## Determination of the share of Sc replaced by Y at which ScB2 (P6/mmm) attains a prescribed lattice parameter a

The aim is to find the share of Sc replaced by Y that brings the lattice parameter a of ScB2 (P6/mmm) to 3.26 Å, within 0.01 Å. This is done by a sequence of calculations with MACE-MPA-0 in MACE 0.3.16. The settings open to calculation are restricted to 0, 25, 50, 75 and 100 %.

The starting point is 75 %, for which 3.23 Å is found. This falls short of the target, but one run alone does not reveal how the value responds to the setting. A second run at 25 % gives 3.17 Å. From a straight line through the two most recent results, the target is expected at about 100 %. At 100 %, the closest setting available, 3.26 Å is obtained. Since this falls within the tolerance, the search is complete, three runs having been made.

All runs described in the preceding paragraphs are collected in the following table, in the order in which they were performed.

```
share replaced (%),a (Å)
75,3.23
25,3.17
100,3.26
```